Goal: an in-plane stress of 3.768 GPa for ZnCu6Ge (P-6m2), within 0.400 GPa, by adjusting the biaxial strain in the (0001) plane. All runs use PET-OMAD-S in UPET 0.3.1. Runs are possible at -1.6, -0.8, +0.8 and +1.6 %, and at no settings outside this list.

My first run is at +0.8 % and gives 1.851 GPa.
So far the result has been too low. More stretching needs more tensile stress, which is why I chose +1.6 % for the next run. The result was 3.569 GPa.
The search is complete after two runs, as the result falls within the tolerance.